# Setting the lattice parameter c of Zn3CdTe4 (Pm) through the share of Zn replaced by Mg

The goal is a lattice parameter c of 7.79 Å for Zn3CdTe4 (Pm), within 0.02 Å. We look for the share of Zn replaced by Mg that gives it. The runs use r2SCAN+D3(BJ) in the unnamed plane-wave code. Nothing between the listed points is computed. The available settings are 0, 33.3, 66.7 and 100 %.

First try: 0 %. That gives 7.57 Å.

At the extreme setting used first, the computed value is too low. The remaining settings lie on a single side, and 66.7 % is taken next. It gives 7.79 Å.

This is close enough to 7.79 Å. We are done, after two runs.